To find which of 14 indium-doped crystals has a substitution energy of 1.59 eV, within 0.10 eV, we run MACE-MPA-0 calculations in MACE on one candidate at a time. The table below lists the change in volume per atom of every candidate, taken from earlier calculations.

```
candidate  crystal structure                                                               defect  change in volume (%)
TiSi                    Cmmm  In-doped, +0.8% biaxial strain in the (010) plane, cell of 32 atoms                 2.610
MgGa2O4                 Imma                                           In-doped, cell of 56 atoms                 1.490
ZrHfSi2O8                I-4                                           In-doped, cell of 24 atoms                 6.713
Ag6SnSb                 Pmm2                                           In-doped, cell of 32 atoms                −0.315
CdSiAs2                I-42d                                           In-doped, cell of 32 atoms                −0.237
CrWMo2N4               P-3m1                                           In-doped, cell of 32 atoms                 2.582
AlGa3P4                 Amm2                                           In-doped, cell of 32 atoms                 1.663
Al10WMo                 P312                                           In-doped, cell of 36 atoms                 1.167
CaHgGeSe3                P-6                                           In-doped, cell of 36 atoms                −0.192
CuO                 P4_2/mmc                                           In-doped, cell of 32 atoms                 2.555
SrAl2GaSi              P-3m1                                           In-doped, cell of 40 atoms                 1.025
SiGeSn2O8                 P2                                           In-doped, cell of 48 atoms                 1.761
MgZn2S3                  R3m                                           In-doped, cell of 48 atoms                 0.599
Si5Sn3                  Amm2                                           In-doped, cell of 32 atoms                −0.866
```

In earlier results for indium-doped crystals, the substitution energy mostly rises with the change in volume per atom, so a larger change in volume per atom points to a higher substitution energy. This guides our choice.

The calculation for In-doped CrWMo2N4, the first candidate, gives 2.86 eV. Too high. We pick a crystal with a smaller change in volume per atom, In-doped Al10WMo (1.167 %), and get 1.10 eV. A straight line through the last two results puts the target at a change in volume per atom of about 1.561 %. Of the crystals left, In-doped MgGa2O4 (1.490 %) comes nearest, and it gives 1.05 eV. This is a step in the wrong direction: In-doped MgGa2O4 breaks the rule of thumb. More than change in volume per atom matters here, and we keep looking. Since the value is too low, the next candidate has a larger change in volume per atom: In-doped SiGeSn2O8 with 1.761 %, giving 1.56 eV. This crystal meets the target within the tolerance, and the search ends after four runs.